The task is to find a crystal with a mean nearest-neighbour distance of 2.606 Å among 12 crystals of the NiAs type. A result within 0.020 Å counts. We run PET-MAD-S 1.6 in UPET 0.3.1, one candidate at a time. To guide the choice, we use the mean atomic mass. It is known for all candidates, as listed below.

```
candidate,mean atomic mass (u)
InSe,96.9
MgAu,110.6
CdTe,120.0
MgBi,116.6
GaGe,71.2
AlCu,45.3
HgTe,164.1
CdRh,107.7
TiSe,63.4
ZnTe,96.5
BeTe,68.3
VC,31.5
```

We can use a trend seen in crystals of the NiAs type. Those with a higher mean atomic mass mostly have a larger mean nearest-neighbour distance.

Our first calculation is for MgAu. It gives 2.755 Å. Since the value exceeds the target, the next candidate should have a lower mean atomic mass. This is ZnTe, at 96.5 u, which yields 2.881 Å. ZnTe did not behave as the rule of thumb predicts. Its result lies further from the target. So more than the mean atomic mass is at play. On to the next step. Since the value exceeds the target, the next candidate should have a lower mean atomic mass. This is BeTe, at 68.3 u, which yields 2.694 Å. Draw a straight line through the last two results. It puts the target at a mean atomic mass of about 55.0 u. Of the candidates left, TiSe comes nearest, at 63.4 u. It gives 2.603 Å. This crystal meets the target, 2.606 Å, and we stop after four runs.